The question is this. Which of 14 crystals of four elements has a longitudinal speed of sound of 5.5 km/s, within 0.2 km/s? The longitudinal speed of sound is calculated for one candidate at a time, with MACE-MPA-0 in MACE. Each candidate's mean nearest-neighbour distance is available from earlier calculations. These values appear in the table that follows.

```json
[
  {"candidate": "RbLuAsI", "structure": "R3m", "mean nearest-neighbour distance (Å)": 3.065},
  {"candidate": "Al2Ga2SbP3", "structure": "Pm", "mean nearest-neighbour distance (Å)": 2.417},
  {"candidate": "Cs3RbPb4Br12", "structure": "Pm", "mean nearest-neighbour distance (Å)": 3.149},
  {"candidate": "ScRuBi2O6", "structure": "R3", "mean nearest-neighbour distance (Å)": 2.129},
  {"candidate": "Ba2AlRuO6", "structure": "Fm-3m", "mean nearest-neighbour distance (Å)": 2.149},
  {"candidate": "ZrHfPtP", "structure": "P2_1/m", "mean nearest-neighbour distance (Å)": 2.603},
  {"candidate": "LiAgSb2O6", "structure": "R32", "mean nearest-neighbour distance (Å)": 2.056},
  {"candidate": "Sc2AlGaO6", "structure": "R3", "mean nearest-neighbour distance (Å)": 1.954},
  {"candidate": "Mn3Co2IrGe6", "structure": "Cmmm", "mean nearest-neighbour distance (Å)": 2.471},
  {"candidate": "RbLaSn2O6", "structure": "P4/mmm", "mean nearest-neighbour distance (Å)": 2.218},
  {"candidate": "Zr3HfCr2N6", "structure": "P-62m", "mean nearest-neighbour distance (Å)": 2.189},
  {"candidate": "Sc3Ta3Al2N2", "structure": "Amm2", "mean nearest-neighbour distance (Å)": 2.300},
  {"candidate": "CaCdAsCl", "structure": "P-6m2", "mean nearest-neighbour distance (Å)": 2.712},
  {"candidate": "B8Sb4AsP3", "structure": "I-4m2", "mean nearest-neighbour distance (Å)": 2.079}
]
```

Earlier results for crystals of four elements show a pattern. Those with a larger mean nearest-neighbour distance mostly have a lower longitudinal speed of sound. This guides the choice of candidates. The search starts with RbLuAsI, which gives 2.1 km/s. Too low. We move to a smaller mean nearest-neighbour distance and select RbLaSn2O6, with 2.218 Å. There the value is 6.2 km/s. A linear estimate from the last two results points to a mean nearest-neighbour distance near 2.363 Å. The closest candidate left is Al2Ga2SbP3, with 2.417 Å. Its value is 5.9 km/s. The last two results define a straight line. It reaches the target at a mean nearest-neighbour distance of about 2.682 Å. Among those left, CaCdAsCl is closest, at 2.712 Å, and gives 4.0 km/s. Drawing a straight line through the last two points, we expect the target at a mean nearest-neighbour distance of roughly 2.479 Å. We take Mn3Co2IrGe6 (2.471 Å), the nearest remaining. The result is 5.4 km/s. With this result the target is met. The search ends here.